This section describes a search for the biaxial strain in the (100) plane that brings the Fermi velocity of HfTiGe2 (Cmmm) to 4.038 ×10⁵ m/s, with a tolerance of 0.006 ×10⁵ m/s. All runs use PBEsol in GPAW. Calculations can be performed only at 0, +0.75, +1.5 and +2.25 %.

The search is started at 0 %, where 3.928 ×10⁵ m/s is found. With the first run made at a limit of the range and its value too low, settings on only one side are left for consideration. +0.75 % is selected next. The result is 3.976 ×10⁵ m/s. A straight line through the last two runs reaches the target at about +1.72 %. The nearest available setting, +1.5 %, is used next and gives 4.024 ×10⁵ m/s. Moving on in the same direction, a run at +2.25 % is made, giving 4.056 ×10⁵ m/s. A setting within the tolerance is not found. The results for the adjacent settings +1.5 % and +2.25 % lie on either side of the target of 4.038 ×10⁵ m/s, each outside the tolerance. Of the two, +1.5 % is closer, at 4.024 ×10⁵ m/s. The target is estimated to be reached at about +1.83 % by a straight line between them.